Finding the biaxial strain in the (100) plane that gives AlWO4 (C2/m) a chosen band gap

We look for the biaxial strain in the (100) plane at which the band gap of AlWO4 (C2/m) reaches 2.583 eV within 0.007 eV, and answer this with DD-r2SCANH calculations in VASP. Before these calculations, the crystal structures are relaxed with HSE06. The available settings are 0, +1, +2 and +3 %, and no others.

At 0 %, the first run yields 2.716 eV. A first result above the target at the outermost setting leaves only one direction open. The search therefore turns to +2 % and finds 2.640 eV.

A straight line through the last two runs reaches the target at about +3.5 %. The nearest available setting is +3 %, and it gives 2.579 eV. The value falls within the tolerance, and the search concludes here.